## Determination of the biaxial strain in the (010) plane at which Zn4S3O (Cm) attains a specified mean nearest-neighbour distance

The biaxial strain in the (010) plane at which the mean nearest-neighbour distance of Zn4S3O (Cm) reaches 2.1479 Å, within 0.0020 Å, is sought. It is determined by calculations with PBEsol+D3 in SIESTA. Only the settings -2.4, -1.2, 0, +1.2 and +2.4 % can be used for runs.

Starting at 0 %, the calculation yields 2.1439 Å.

A value that is too low has been obtained up to this point. Given that stretching a crystal usually moves its atoms apart, the next run is made at +1.2 %. The result is 2.1532 Å. The search ends without a suitable setting. The neighbouring settings 0 % and +1.2 % give results on either side of the target, 2.1479 Å, and both lie outside the tolerance. The nearest result, 2.1439 Å, belongs to 0 %. Linear interpolation places the target at about +0.5 %.